Which of 9 crystals that contain chromium has a minimum direct gap of 0.41 eV, within 0.07 eV? The minimum direct gap is calculated with PBE in GPAW 26.7.0, one candidate at a time.

For each candidate the mean nearest-neighbour distance is already known from earlier calculations:

| candidate | mean nearest-neighbour distance (Å) |
|---|---|
| K3NaCr2O8 (P-3m1) | 1.939 |
| CrSi2 (P6_222) | 2.476 |
| Cr2MoSi6 (C222) | 2.485 |
| K3Cr2AgO8 (P-3m1) | 1.943 |
| CrSi2 (P6_422) | 2.476 |
| Cr2O3 (R-3c) | 1.969 |
| CrFeO3 (R32) | 1.957 |
| CrAgMoBiO8 (I-4) | 1.854 |
| LaYCr2O6 (R3) | 2.049 |

Earlier results for crystals that contain chromium show that those with a larger mean nearest-neighbour distance mostly have a smaller minimum direct gap. This guides the choice.

We begin with LaYCr2O6. Its minimum direct gap comes out as 1.52 eV. Too high. A larger mean nearest-neighbour distance should help, so the next candidate is CrSi2 (P6_222), with a mean nearest-neighbour distance of 2.476 Å. It gives 0.51 eV. The value exceeds the target, which points to a crystal with a larger mean nearest-neighbour distance. Cr2MoSi6 has 2.485 Å, and its calculation gives 0.42 eV. This crystal meets the target of 0.41 eV within the tolerance, so it is the one we wanted.